For AlSb (zinc blende), the aim is a mean nearest-neighbour distance of 2.745 Å, within 0.009 Å, by adjusting the share of Al replaced by In. Each run is calculated with PBE in VASP 6.6.1. Calculations are available only at 0, 25, 50, 75 and 100 %.

The first run, at 100 %, gives 2.874 Å. The value from the first run, made at an extreme setting, exceeds the target. With the search thus confined to one side, 75 % follows and gives 2.779 Å. The target lies further on, and the run at 50 % yields 2.751 Å. The search thus ends after three runs, the target of 2.745 Å being met within the tolerance.